The question is which of 11 films with (11-20) faces has an ionisation energy of 5.30 eV, within 0.02 eV. The ionisation energy is calculated for one candidate at a time with PBEsol in Quantum ESPRESSO 7.5.

Earlier calculations give the band gap of each candidate. The table lists these values.

| candidate | crystal structure | film | band gap (eV) |
|---|---|---|---|
| SrHfBiSb(11-20) | R3m | 4.3 Å | 0.746 |
| GeSb2Se4(11-20) | R-3m | 7.6 Å | 0.583 |
| MgCdSe2(11-20) | R-3m | 7.9 Å | 0.554 |
| GaIn2AsN2(11-20) | P3m1 | 3.6 Å | 1.460 |
| La2MgTiO6(11-20) | R-3 | 11.1 Å | 3.189 |
| In4AsP2N(11-20) | R3m | 6.1 Å | 0.569 |
| GaTlAsP(11-20) | P3m1 | 8.2 Å | 0.951 |
| Al3InN4(11-20) | P3m1 | 4.8 Å | 1.131 |
| Cd2Hg2Te3Se(11-20) | P3m1 | 4.5 Å | 1.767 |
| In2SbP(11-20) | R3m | 8.8 Å | 0.912 |
| Ga3As2N(11-20) | P3m1 | 7.5 Å | 0.809 |

Earlier results for films with (11-20) faces show a trend. Those with a larger band gap mostly have a higher ionisation energy. This guides the choice of candidate.

First, La2MgTiO6(11-20) is calculated. It gives 6.06 eV.

This is above the target. The next candidate should have a smaller band gap. The choice is Cd2Hg2Te3Se(11-20) (1.767 eV), which gives 5.39 eV.

The last two results, joined by a straight line, suggest a band gap of about 1.576 eV. Among those left, GaIn2AsN2(11-20) (1.460 eV) is closest, and it gives 5.29 eV.

This result meets the target of 5.30 eV. The search ends with this crystal.